## Search among crystals of three elements for a crystal with a specified minimum direct gap

Among 10 crystals of three elements, the aim was to find one with a minimum direct gap of 1.560 eV within 0.090 eV. The minimum direct gap was calculated for one candidate at a time with SCAN in VASP. The following table gives the mean atomic mass of each candidate, which was available beforehand.

| candidate | structure | mean atomic mass (u) |
|---|---|---|
| SnSiO4 | F-43m | 35.1 |
| GaInN2 | R-3m | 53.1 |
| Ta2MoO8 | Cmm2 | 53.3 |
| Y2CdS4 | spinel | 59.8 |
| Ge3SnTe4 | Cm | 105.9 |
| Ba3PbO4 | Amm2 | 85.4 |
| Cd2TeSe | P-4m2 | 107.8 |
| PbZrO3 | cubic perovskite | 69.3 |
| AlPS4 | I-4 | 31.0 |
| ZrWO5 | I4mm | 50.7 |

Earlier results for crystals of three elements had shown a tendency for those with a higher mean atomic mass to have a smaller minimum direct gap, and the search made use of this.

The first candidate was Ta2MoO8, for which the minimum direct gap came out as 1.908 eV. The value was above the target. A crystal with a higher mean atomic mass, Y2CdS4 at 59.8 u, was calculated next and yielded 1.546 eV. This crystal was therefore the one sought, and the search ended.